# Finding a crystal with a given formation energy among crystals of space group P-4m2 that contain phosphorus

The task: find one of 9 crystals of space group P-4m2 that contain phosphorus whose formation energy is −0.370 eV/atom, within 0.020 eV/atom. We calculate candidates one by one with PET-OMat-S+D3(BJ) in UPET 0.3.1.

We already know the mean nearest-neighbour distance of every candidate from earlier calculations. Here they are.

| candidate | mean nearest-neighbour distance (Å) |
|---|---|
| GaIn5P6 | 2.51 |
| AlInP2 | 2.42 |
| Al3CuP2Se2 | 2.37 |
| Ga3InP4 | 2.39 |
| Ga4Sb2AsP | 2.50 |
| Al4AsP3 | 2.38 |
| AlGaIn2P4 | 2.42 |
| ZrTiCo2P2 | 2.37 |
| Ga2SbP | 2.47 |

Earlier data on crystals of space group P-4m2 that contain phosphorus show a trend. Those with a larger mean nearest-neighbour distance mostly also have a higher formation energy. We let this trend guide the search. First we calculate Ga4Sb2AsP. We get −0.168 eV/atom. We need a lower value, so we move to a smaller mean nearest-neighbour distance. Ga2SbP has 2.47 Å and gives −0.178 eV/atom. Too high. AlInP2 has a smaller mean nearest-neighbour distance, 2.42 Å. Its result is −0.368 eV/atom. This crystal fits the target of −0.370 eV/atom. We end the search here.